ZnO (P4_2/mnm): determination of the thickness of a film with (110) faces required for a specified mean nearest-neighbour distance

This memo sets out a search for the thickness of a film with (110) faces giving ZnO (P4_2/mnm) a mean nearest-neighbour distance of 1.8972 Å within 0.0020 Å, using r2SCAN calculations in the unnamed plane-wave code. Only the settings 5.9, 9.8, 13.7 and 17.6 Å are available for calculation.

The initial run was made at 17.6 Å and gave 1.9162 Å.
Because the first setting was at the edge of the range and its value was too high, the remaining settings all lie in one direction. 13.7 Å follows and returns 1.9099 Å.
The change was in the right direction but insufficient, so we went on to 9.8 Å, which gives 1.8979 Å.
That lies within tolerance, and no further runs are needed.

All calculations referred to above are set out below in the order performed.

```
thickness (Å)  mean nearest-neighbour distance (Å)
17.6                                        1.9162
13.7                                        1.9099
9.8                                         1.8979
```